The question here is at which number of layers the minimum direct gap of GaS (P6_3/mmc) reaches 2.2 eV, within 0.1 eV. We answer it with PBE+D3(BJ) calculations in GPAW. The settings we can run are 1, 2, 3 and 4 layers, and those are the only ones available to us.

A first run at 3 layers gives 2.0 eV. That falls short of the target. Since one run can't show the direction, we also try 2 layers, which gives 2.2 eV. This result is close enough to the target of 2.2 eV, which ends the search.